### Screening gold-doped crystals that contain palladium for a target substitution energy

Goal: find which of 9 gold-doped crystals that contain palladium has a substitution energy of 0.833 eV, within 0.050 eV. We calculate the substitution energy one candidate at a time with PBE in VASP 6.6.1.

The table lists the change in volume per atom of every candidate, taken from earlier calculations.

```
candidate   crystal structure                      defect  change in volume (%)
SrZnPdSi2               I-4m2  Au-doped, cell of 25 atoms                  0.74
Ni2Pd                  I4/mmm  Au-doped, cell of 27 atoms                  2.17
PdSe                NiAs type  Au-doped, cell of 36 atoms                  0.85
LiMgHgPd                F-43m  Au-doped, cell of 32 atoms                 -0.78
Pd                        fcc  Au-doped, cell of 27 atoms                  0.64
PdPb2                  I4/mcm  Au-doped, cell of 24 atoms                  1.42
Al3Pd2                  P-3m1  Au-doped, cell of 30 atoms                  0.71
PdPt3Si2                 C222  Au-doped, cell of 24 atoms                  1.05
Li4In2CdPd                R3m  Au-doped, cell of 32 atoms                 -1.35
```

Among gold-doped crystals that contain palladium, a larger change in volume per atom mostly goes with a higher substitution energy, according to earlier results. The search uses this to pick candidates. Au-doped PdPt3Si2 goes first, with a substitution energy of 1.262 eV. Too high. We pick Au-doped Pd with a smaller change in volume per atom of 0.64 % and obtain -0.168 eV. Linear estimate: a change in volume per atom of about 0.93 %. Nearest remaining candidate: Au-doped PdSe (0.85 %). Result: 0.867 eV. The result meets the target of 0.833 eV, so this crystal is the answer.